Here is the search for a work function of 5.08 eV, within 0.04 eV, among 11 films with (100) faces. Each candidate was calculated in turn with PBEsol in VASP 6.6.1. I have listed the mean nearest-neighbour distance for every candidate below, as known from earlier calculations.

```
candidate	crystal structure	film	mean nearest-neighbour distance (Å)
MnP(100)	Pnma	5.1 Å	2.272
Ta2FeO6(100)	P4_2/mnm	4.8 Å	1.883
VRuO4(100)	Cmmm	9.8 Å	1.879
TiW4(100)	C2/m	6.4 Å	2.587
Nb2WMo2(100)	C2/m	13.0 Å	2.657
TaNbSb2(100)	Imm2	9.2 Å	2.757
Ni5Pd2(100)	C2/m	12.0 Å	2.469
YSc3InN5(100)	–	10 Å, In at the surface	2.159
Ti3AlGaSn(100)	–	8 Å, Sn at the surface	2.750
YNi2B2C(100)	I4/mmm	3.5 Å	1.797
WSO(100)	Cmmm	6.9 Å	2.054
```

For films with (100) faces, previous results suggest that the mean nearest-neighbour distance and the work function mostly move in opposite directions. Candidates with a larger mean nearest-neighbour distance should therefore have a smaller work function, and I chose on that basis.

1. TiW4(100) came first and gave 4.44 eV.
2. Since the result was too low, I moved to a crystal with a smaller mean nearest-neighbour distance, WSO(100) (2.054 Å), and got 5.06 eV.

That matches the target of 5.08 eV, so the search among the crystals ended here after two runs.